Setting biaxial strain in its plane for a target mean nearest-neighbour distance in TlI (single layer)

This entry seeks the biaxial strain in its plane at which TlI (single layer) has a mean nearest-neighbour distance of 3.3107 Å. A deviation of 0.0020 Å is accepted. The runs use SevenNet-0 in SevenNet. Only the settings 0, +0.5, +1 and +2 % are available for runs.

Starting at +0.5 % gives a value of 3.3064 Å. This falls short of the target. A second setting is tried to see the trend. At 0 % the result is 3.3163 Å. Between 0 % and +0.5 % there is no further setting. Their results enclose the target of 3.3107 Å. Each misses the tolerance. The best available result is 3.3064 Å, from +0.5 %. Interpolating linearly gives about +0.28 % for the target.